### Screening of crystals of space group Amm2 for a target effective electron mass

Which of 11 crystals of space group Amm2 has an effective electron mass of 0.254 mₑ, within 0.020 mₑ, is examined here with r2SCAN in VASP 6.6.1, the effective electron mass being calculated for one candidate at a time. Values of the band gap are available from earlier calculations for all candidates and are collected in the table below.

```
candidate	band gap (eV)
TaSn2BiO6	2.71
HfPbO3	3.12
SnPbSb2Cl2O4	2.18
MgSiSnO5	3.05
Sr2HfPbO6	1.16
ZnSnO3	0.90
Ga3AlN4	2.66
ZrHfGe2O8	1.60
CaTi2PbO6	2.74
SrCaHf2O6	4.36
CsAg2IBrCl	2.66
```

Earlier results indicate that, within crystals of space group Amm2, the effective electron mass mostly rises with the band gap: those with a larger band gap have a larger effective electron mass. The search was directed on this basis.

The first candidate is SrCaHf2O6, for which an effective electron mass of 0.562 mₑ is obtained. The value is too high, and MgSiSnO5, having a smaller band gap of 3.05 eV, is therefore examined. It gives 0.382 mₑ. Linear estimation based on the previous two results points to a band gap of about 2.12 eV. Accordingly, SnPbSb2Cl2O4, with 2.18 eV, is calculated next, giving 0.377 mₑ. To lower the result, a crystal with a smaller band gap is selected: ZrHfGe2O8 (1.60 eV). Its calculation yields 0.299 mₑ. A straight line through the last two results places the target at a band gap of about 1.27 eV. Of the remaining candidates, Sr2HfPbO6 comes nearest (1.16 eV) and gives 0.248 mₑ. This crystal is therefore the one that was sought, and the search was concluded after five runs.